Determination of the biaxial strain in the (100) plane that gives Ni5Pd2PtSi8 (Pm) a specified volume per atom

At which biaxial strain in the (100) plane does the volume per atom of Ni5Pd2PtSi8 (Pm) come to 12.969 Å³, within 0.030 Å³? Calculations with PET-OMat-S, performed in UPET 0.3.1, are used to answer this. Only the following settings can be evaluated: -4.5, -3, -1.5 and 0 %.

At 0 %, the initial run gives 13.302 Å³. With the result too high, the next setting is chosen on the side indicated by physics: stretching a crystal usually gives it more volume. The run at −1.5 % returns 13.128 Å³. Using a linear estimate from the last two runs, the target lies at about −2.9 %. The nearest available setting, −3 %, gives 12.952 Å³. The target of 12.969 Å³ is met at −3 %, with 12.952 Å³, after three runs.